At which share of W replaced by Mo does the lattice parameter c of WN (WC type) come to 2.8186 Å? We accept results within 0.0030 Å. The calculations use HSE06 in the unnamed code. The runs are limited to 0, 25, 50, 75 and 100 %.

We begin with a run at 50 %. It gives 2.8550 Å.

This is above the target. We cannot yet tell which way to move. A second run at 25 % gives 2.8712 Å.

The result moved away from the target. We turn around and run at 75 %. It gives 2.8419 Å.

The last step helped, but it was too small. The next run is at 100 %, further on. It gives 2.8198 Å.

This is within the tolerance, and the search is finished.

All the runs described above are listed here in order.

```
share replaced (%)   c (Å)
50                  2.8550
25                  2.8712
75                  2.8419
100                 2.8198
```